**Which share of P replaced by Se brings the lattice parameter c of GaIn3P4 (Amm2) to a set value**

For GaIn3P4 (Amm2), the lattice parameter c is to be brought to 11.6832 Å, within 0.0090 Å, by choosing the share of P replaced by Se. Calculations with r2SCAN in the unnamed plane-wave code at different settings settle the question. Here the available settings are 0, 6.25, 12.5 and 25 %, and results exist for no others.

The search opens with a run at 0 %, which gives 11.6069 Å. We started at one end of the available settings, and the value there is too low. Only the settings on the opposite side can help, so the next run uses 6.25 % and yields 11.6627 Å. This moved towards the target but fell short, so we go further, to 12.5 %, and obtain 11.6841 Å. This is within the tolerance, so the search ends here after three runs.